Target: a lattice parameter a of 3.6906 Å for ZrHf2S6 (single layer), within 0.0050 Å. The setting varied is share of S replaced by Se, and each run is carried out with PET-MAD-S 1.6 in UPET 0.3.1. Only the settings 0, 16.7, 58.3, 91.7 and 100 % are available for runs in this workflow.

We start at 91.7 %, which gives 3.7724 Å.

This is too high, and one run does not show which way to go, so a second run is made at 16.7 %. It gives 3.6937 Å. This meets the target of 3.6906 Å within the tolerance, which concludes the search.